Screening of crystals of space group P4mm for a target band gap

One of 11 crystals of space group P4mm is to be identified whose band gap comes to 4.006 eV, within 0.080 eV. The candidates are calculated in turn with mBJ in VASP 6.6.1. Structural relaxation preceded the calculations and was carried out with PBE.

The mean atomic mass of each candidate is already known and is listed in the following table.

| candidate | mean atomic mass (u) |
|---|---|
| Ba2ZrTiO6 | 51 |
| Sr2HfTiO6 | 50 |
| HfPbO3 | 87 |
| ZrGeO3 | 42 |
| YSc2InN4 | 44 |
| BaSrZn2N2F2 | 53 |
| SrZr2PbO6 | 57 |
| CaTi2PbO6 | 44 |
| SrTi2PbO6 | 49 |
| TiGeO3 | 34 |
| Li2Be2GeS | 23 |

Within crystals of space group P4mm, those with a higher mean atomic mass have in earlier results mostly shown a larger band gap. The next candidate is chosen with this in mind.

The first calculation, for Ba2ZrTiO6, yields a band gap of 3.281 eV. This is too low, so a crystal with a higher mean atomic mass is taken next: SrZr2PbO6, with a mean atomic mass of 57 u. It gives 4.013 eV. Since this crystal matches the target of 4.006 eV, the search concludes with it.